## A target maximum zone-centre phonon frequency without LO shift among crystals that contain barium

The task is to find a crystal with a maximum zone-centre phonon frequency without LO shift of 323.45 cm⁻¹, within 20.00 cm⁻¹, among 16 crystals that contain barium. Each candidate is calculated separately with r2SCAN in the unnamed plane-wave code. The table below lists the mean atomic masses of the candidates, which are already known.

<table>
<tr><th>candidate</th><th>structure</th><th>mean atomic mass (u)</th></tr>
<tr><td>BaGa2</td><td>P6/mmm</td><td>92</td></tr>
<tr><td>BaSnS2</td><td>P2_1/c</td><td>80</td></tr>
<tr><td>BaSrO2</td><td>R-3m</td><td>64</td></tr>
<tr><td>BaZn3O4</td><td>Cmmm</td><td>50</td></tr>
<tr><td>Ba2TaBiO6</td><td>Fm-3m</td><td>76</td></tr>
<tr><td>Ba2AlSbO6</td><td>P4/mmm</td><td>52</td></tr>
<tr><td>BaSi</td><td>Cmcm</td><td>83</td></tr>
<tr><td>BaO</td><td>NiAs type</td><td>77</td></tr>
<tr><td>Ba2H3S6N</td><td>P-62m</td><td>40</td></tr>
<tr><td>BaZr2PbO6</td><td>Pmm2</td><td>62</td></tr>
<tr><td>BaSe3</td><td>P-42_1m</td><td>94</td></tr>
<tr><td>BaTiO3</td><td>cubic perovskite</td><td>47</td></tr>
<tr><td>Ba2ZrPbO6</td><td>Fm-3m</td><td>67</td></tr>
<tr><td>BaSrCu2S2F2</td><td>P4mm</td><td>57</td></tr>
<tr><td>BaSrHfTiO6</td><td>F-43m</td><td>55</td></tr>
<tr><td>BaCaTi2O6</td><td>I-42m</td><td>37</td></tr>
</table>

Among crystals that contain barium, a higher mean atomic mass has in earlier results mostly gone together with a lower maximum zone-centre phonon frequency without LO shift. The search draws on this tendency.

1. For BaZn3O4, the first candidate, the calculation yields 600.82 cm⁻¹.
2. This is too high, so a crystal with a higher mean atomic mass comes next. It is BaSrCu2S2F2, with a mean atomic mass of 57 u, and it gives 309.64 cm⁻¹.

With 309.64 cm⁻¹, BaSrCu2S2F2 lies within the tolerance. The search ends after two runs.